## Band gap as a selection criterion for crystals that contain oxygen

Among 11 crystals that contain oxygen we look for a crystal whose band gap is 1.18 eV to within 0.10 eV. Each candidate is calculated separately with PBEsol, using the unnamed plane-wave code. The formation energy of each candidate is known from earlier calculations and is listed below.

| candidate | structure | formation energy (eV/atom) |
|---|---|---|
| ThO2 | Pnma | -3.8306 |
| Ac4Br3ClO4 | I4mm | -3.1368 |
| Cd3CoO4 | Pm | -0.8817 |
| Ba2TaBiO6 | C2/m | -2.6194 |
| MgCd2TeO6 | Fm-3m | -1.2611 |
| Ba2ScSbO6 | P4/mmm | -2.6950 |
| YInCO | P6_3mc | -1.1674 |
| GdYCuO4 | Cmcm | -2.7384 |
| CsRbK2Nb4O12 | I4/mmm | -2.5141 |
| RuBiO3 | cubic perovskite | -0.7644 |
| Si2GeSnO8 | P3m1 | -2.0194 |

For crystals that contain oxygen, earlier results suggest that a higher formation energy usually comes with a smaller band gap, so the choice follows that trend.

The search begins with CsRbK2Nb4O12, and the result is 1.47 eV.

This is too high, so a crystal with a higher formation energy is taken next: Si2GeSnO8, with -2.0194 eV/atom. It gives 2.61 eV.

The result for Si2GeSnO8 departs from the expected trend and takes the value away from the target, so the formation energy cannot be all that matters. The search continues. A candidate with a higher formation energy should bring the value down. The next one is YInCO, whose formation energy is -1.1674 eV/atom, and it gives 1.14 eV.

Its result lies within the tolerance, so this is the crystal that was looked for.